Search for a specified density among crystals of space group Cmcm

Which of 8 crystals of space group Cmcm has a density of 5.3 g/cm³, to within 0.2 g/cm³? To answer this, the density is calculated for individual candidates in turn, using PBEsol in ABINIT 10.8.3.

The mean atomic mass of each candidate is already known and is listed below.

```
candidate  mean atomic mass (u)
Ga                        69.72
PbS                      119.63
ScSi                      36.52
Au                       196.97
YSi                       58.50
TiSi2                     34.68
MgSi                      26.20
SnS                       75.38
```

Among crystals of space group Cmcm, a higher mean atomic mass has in earlier results mostly gone with a higher density. The choice of candidates is guided accordingly. The initial candidate is PbS, which gives 7.9 g/cm³. With the result too high, a candidate with a lower mean atomic mass is selected, namely SnS at 75.38 u. It yields 5.4 g/cm³. This is the crystal in question, and no further candidates are examined.